For B3Sb2P (P3m1), the biaxial strain in the (0001) plane is sought at which the band gap comes to 0.542 eV, with a tolerance of 0.009 eV. The runs are PBE calculations performed in FLEUR. The calculations were performed on structures relaxed beforehand with PBEsol. Within the present scheme, calculations are possible exclusively at -1, 0, +1 and +2 %.

At 0 %, the first calculation yields 0.478 eV. This is below the target. To establish which way the value changes, a second run is made at +1 %, with the result 0.536 eV. This value meets the target of 0.542 eV within the tolerance, and no further run is needed.